The aim is a shortest interatomic distance of 2.983 Å for Cd (hcp), within 0.006 Å, by changing the biaxial strain in the plane normal to [001]. Each setting was calculated with PBE, using the unnamed plane-wave code. Keep in mind that we can only run the calculations at -3, -2.5, -2, -1.5, -1, -0.5, 0, +0.5, +1, +1.5, +2, +2.5 and +3 %, so the answer has to be one of those settings.

The first run, at 0 %, gives 3.030 Å. The current result is too high, and stretching a crystal usually moves its atoms apart. Putting those two together, the next setting to try was -1.5 %. It gave 2.984 Å. That is within the tolerance, so the search stops here.